## Search over strain along [0001] under uniaxial stress for a given Fermi velocity of ZrMoN2 (P-3m1)

This search determines the strain along [0001] under uniaxial stress that gives ZrMoN2 (P-3m1) a Fermi velocity of 3.635 ×10⁵ m/s within 0.001 ×10⁵ m/s. Each run is a PBE calculation in CP2K. Before the present calculations, each structure was relaxed with PBEsol. Results can be obtained for -2, -1, 0, +1 and +2 %, and for no setting in between or beyond.

The search begins at -1 %, which gives 3.564 ×10⁵ m/s. A second run at 0 % is needed to establish the direction, since the first value is too low. It gives 3.614 ×10⁵ m/s.

Continuing in the same direction, the next run is at +1 % and yields 3.632 ×10⁵ m/s. Since the last step fell short of the target, the next setting is +2 %. The result is 3.635 ×10⁵ m/s. This meets the target within the tolerance. The search ends after four runs.